**Search for the pressure at which Ga2In3As2P3 (R3m) reaches a set density**

The question is at which pressure the density of Ga2In3As2P3 (R3m) reaches 4.92 g/cm³, within 0.01 g/cm³. I answer it with PBE calculations in CP2K 2026.2. The set of settings I can compute is fixed to 0, 1, 2, 3 and 4 GPa, and no other setting can be checked.

I start at 0 GPa. The result is 4.70 g/cm³. The result so far is too low. Since pressure raises the density, I move to 1 GPa, which gives 4.78 g/cm³.

Drawing a straight line through the last two runs puts the target at roughly 2.7 GPa. I take 3 GPa, the nearest available, and get 4.93 g/cm³. With this the target is met, and I close the search after three runs.